Using VASP with PBEsol, the search determines the strain along [11-20] under uniaxial stress at which the maximum zone-centre phonon frequency without LO shift of NbB2 (P6/mmm) equals 862.07 cm⁻¹, within a tolerance of 3.00 cm⁻¹. Runs are possible only at the following settings: -2, -1, 0, +1 and +2 %.

The first run, at +2 %, gives 805.48 cm⁻¹. With the starting setting at the edge of what is available and its result below the target, the search can only proceed in one direction. It moves to +1 %, where the calculation returns 805.77 cm⁻¹. The last step moved the value in the right direction but not far enough, so the next run goes further, to 0 %, and gives 808.70 cm⁻¹. The direction of the last step was right but its size was too small, so -1 % is tried next and gives 836.21 cm⁻¹. Drawing a straight line through the two most recent results puts the target near -1.9 %, so the next run uses the closest available setting, -2 %, and obtains 861.05 cm⁻¹. The value is close enough to the target, and the workflow ends the search at this point.